Selecting among crystals that contain tungsten by Fermi velocity

Goal: a Fermi velocity of 5.07 ×10⁵ m/s, within 0.05 ×10⁵ m/s, among 11 crystals that contain tungsten. Candidates are calculated singly with rev-vdW-DF2 in Quantum ESPRESSO 7.5.

From earlier calculations, the candidates have the following volumes per atom:

```
candidate	structure	volume per atom (Å³)
WGe2	I4/mmm	15.180
NbAlW	P-6m2	16.671
WS2	R-3m	17.747
WTeSe	P3m1	23.089
TiAlW	P-6m2	15.752
WSeS	P3m1	19.253
TaAlW	P-6m2	16.745
WSe2	CdI2 type	20.549
WAs2	I4/mmm	18.397
WN	WC type	10.257
WC	R3m	10.450
```

Earlier results hold a useful trend for crystals that contain tungsten. Their Fermi velocities mostly fall as their volumes per atom rise, so a larger volume per atom points to a lower Fermi velocity, and this guides the choice.

The first candidate is WS2, with a Fermi velocity of 4.53 ×10⁵ m/s. The value falls short of the target. A crystal with a smaller volume per atom is next, TiAlW with 15.752 Å³, and it gives 5.03 ×10⁵ m/s. This crystal is the one sought, and the search ends.